### Finding the strain along [010] under uniaxial stress that gives Mg2Al3GaO8 (Cm) a target transverse strain

At which strain along [010] under uniaxial stress does the transverse strain of Mg2Al3GaO8 (Cm) come to 1.0 %, within 0.1 %? To answer this, MACE-MPA-0+D3(BJ) calculations are run in MACE at several settings. Calculations are possible at -2.4, -1.2, +1.2 and +2.4 %. Settings in between these values are not covered.

At +1.2 %, the first calculation gives -0.5 %.

Because a crystal that is stretched in one direction usually shrinks across it, and the value so far is too low, the workflow moves to -2.4 %. This run gives 1.0 %. That is close enough to the target of 1.0 %, and the search stops after two runs.